**Which of the crystals that contain silicon reaches the wanted maximum zone-centre phonon frequency without LO shift**

Which of 13 crystals that contain silicon has a maximum zone-centre phonon frequency without LO shift of 764.3 cm⁻¹, within 20.0 cm⁻¹? The candidates were calculated one at a time with PBEsol in the unnamed code to answer this.

Earlier calculations give the volume per atom of every candidate, and these values are collected in the following table.

| candidate | structure | volume per atom (Å³) |
|---|---|---|
| SiGe5N8 | R-3m | 9.7 |
| TaSi2 | P6_222 | 14.3 |
| Si3Ge4Pb | R3m | 23.5 |
| MnCoIrSi | F-43m | 12.1 |
| ZrTi2VSi4 | Pmm2 | 15.0 |
| TiSiN2 | P4/nmm | 8.8 |
| Si2Ge2SnC | I-4m2 | 18.8 |
| SiGe | R-3m | 21.3 |
| NbSi2 | Cmcm | 14.8 |
| ZnSiO3 | R-3 | 9.0 |
| ZrHfSi2O8 | I-4m2 | 10.8 |
| Mn2SiGe | P2_1 | 11.8 |
| Pd2Si | P-62m | 13.9 |

Among crystals that contain silicon, a larger volume per atom has mostly gone along with a lower maximum zone-centre phonon frequency without LO shift in earlier results, which served as a guide in this search. SiGe is taken first, and its maximum zone-centre phonon frequency without LO shift comes to 480.6 cm⁻¹. Since the result lies below the target, the next candidate has a smaller volume per atom. It is ZrTi2VSi4, at 15.0 Å³, and it gives 418.6 cm⁻¹. Against the expected trend, the result for ZrTi2VSi4 lies further from the target, a sign that more than the volume per atom matters. The search proceeds. Being too low, the result leads to TiSiN2, a candidate with a smaller volume per atom of 8.8 Å³. Its calculation gives 758.5 cm⁻¹. The search closes with TiSiN2, whose value of 758.5 cm⁻¹ meets the target of 764.3 cm⁻¹, after three runs.